The question here is at which strain along [010] under uniaxial stress the minimum direct gap of TaNbV2O10 (Pm) reaches 1.856 eV, within 0.007 eV. We answer it with PBE calculations in VASP. The available settings are limited to -2, -1, 0, +1 and +2 %.

At -1 %, the first calculation yields 1.821 eV.

That is too low, and a single run doesn't tell us which way to go, so a second run is made at 0 %. It gives 1.791 eV.

Drawing a straight line through the last two results, we expect the target near -2.2 %. We take the closest available setting, -2 %, and get 1.853 eV.

The result falls within the tolerance, so the search is finished after three runs.

For reference, here are all of these runs again, in the order they were carried out.

```
strain (%)  minimum direct gap (eV)
-1                            1.821
0                             1.791
-2                            1.853
```